### Selecting from films that contain tin by electron affinity

The task is to find, among 13 films that contain tin, a crystal with an electron affinity of 3.691 eV, within 0.060 eV. The electron affinity is computed for one candidate after another, using PBEsol in VASP 6.6.1. We already know the band gap for every candidate from earlier calculations. They are collected in the following table.

```
candidate          crystal structure              film  band gap (eV)
Ge3Sn(010)                    P2_1/m   8.2 Å, H-capped          1.115
ZnSnSb2(11-20)                   R3m             4.4 Å          0.467
SnPbSeS(11-20)                   R3m             6.3 Å          0.298
Si2GeSn(11-20)                  P3m1   4.0 Å, H-capped          2.467
GeSnPCl(11-20)                   R3m             7.8 Å          0.431
SnPb2Se3(11-20)                P-3m1             4.3 Å          1.237
SnPb2S3(100)                    Immm             8.3 Å          1.011
GeSn4Te4Se(11-20)                R3m             6.5 Å          0.292
BaSrTiSnO6(100)                  I-4             5.7 Å          2.942
Sn2Pb3Te4Se(100)                I4mm             4.5 Å          0.936
CuAgSnSe3(010)                    Cm             6.2 Å          0.158
SnS(110)                   rock salt             8.1 Å          0.845
SiGeSn(100)                     C2/m  18.6 Å, H-capped          0.229
```

We can use a trend found in earlier results for films that contain tin. In these crystals, the electron affinity is mostly smaller where the band gap is larger. That guides our choice.

1. We start with SnPb2S3(100). The calculation gives 3.445 eV.
2. The result falls short of the target. The next candidate should have a smaller band gap. We take SnS(110), whose band gap is 0.845 eV, and obtain 3.742 eV.

This lies within the tolerance. The search therefore stops at this crystal.